We look for the pressure at which LaOs4Sb12 (Im-3) has a volume per atom of 23.4 Å³. A deviation of up to 0.1 Å³ is accepted. The calculations use r2SCAN in VASP. Runs can be carried out at 0, 2, 4, 6 and 8 GPa and at no other settings.

The first run is at 8 GPa. It gives 22.7 Å³.

The last value was too low. It is known that pressure lowers the volume per atom. We therefore try 6 GPa. With this setting the result is 23.0 Å³.

A linear estimate from the last two runs puts the target near 3.3 GPa. The closest setting that can be used is 4 GPa. The run there gives 23.4 Å³.

The result falls inside the tolerance. The search is complete.